Calculations with PET-OMat-S in UPET 0.3.1 are made for one candidate after another, to find which of 12 indium vacancies has a defect formation energy of 0.992 eV within 0.200 eV.

From earlier calculations, the candidates have the following values of outward shift of the neighbours.

\begin{tabular}{lrrr}
\hline
candidate & crystal structure & defect & mean outward shift of neighbours (Å) \\
\hline
Al3InSb2As2 & Pmm2 & In vacancy, cell of 31 atoms & -0.4 \\
Ca4In2N & I4\_1/amd & In vacancy, cell of 27 atoms & 0.0 \\
Al3GaIn2As6 & C2/m & In vacancy, cell of 35 atoms & -0.1 \\
Y3InN4 & R-3m & In vacancy, +1.2\% biaxial strain in the (0001) plane, cell of 31 atoms & 0.1 \\
AlIn2AsP2 & P3m1 & In vacancy (next to 1 As and 3 P), cell of 23 atoms & -0.2 \\
Al2In3As2P3 & R3m & In vacancy (site 1 of 3), cell of 29 atoms & -0.3 \\
GaIn2Sb3 & P3m1 & In vacancy (site 1 of 2), cell of 23 atoms & -0.4 \\
InN & zinc blende & In vacancy, cell of 31 atoms & 0.2 \\
KInTe2 & I4/mcm & In vacancy, cell of 31 atoms & 0.5 \\
Cs2InAgBr6 & Fm-3m & In vacancy, cell of 39 atoms & 0.3 \\
LiTi2InO6 & R3 & In vacancy, cell of 39 atoms & 0.1 \\
AlInHgSe2S2 & C2 & In vacancy, cell of 34 atoms & -0.4 \\
\hline
\end{tabular}

Within indium vacancies, earlier data show that crystals with a larger outward shift of the neighbours mostly also have a higher defect formation energy. This is used to direct the search.

For the first candidate, the In vacancy in Cs2InAgBr6, the defect formation energy is found to be 3.600 eV. This is too high, so a crystal with a smaller outward shift of the neighbours is taken next: the In vacancy in Al3GaIn2As6, whose outward shift of the neighbours is −0.1 Å. It gives 0.856 eV. This lies within the tolerance of the target, and the crystal is the one looked for. The search ends after two runs.